At what biaxial strain in its plane does the band gap of SiGe5P6 (single layer) reach 1.411 eV, to within 0.020 eV? This question is addressed here by calculations with PBEsol in GPAW 26.7.0. The set of settings at which calculations were possible is limited to 0, +1.2, +2.4 and +4.8 %.

The first calculation, at 0 %, gives 1.606 eV.

A value that is too high at an extreme setting leaves only one direction open. Accordingly, +1.2 % was examined next, and it gave 1.556 eV.

A linear estimate from the last two runs places the target near +4.7 %. The closest setting that can be used is +4.8 %, and there the value is 1.111 eV.

A straight line through the preceding two runs meets the target at approximately +2.4 %. Since +2.4 % is the nearest setting available, the calculation is made there, giving 1.406 eV.

The target is thus reached within the tolerance, and the search ends here.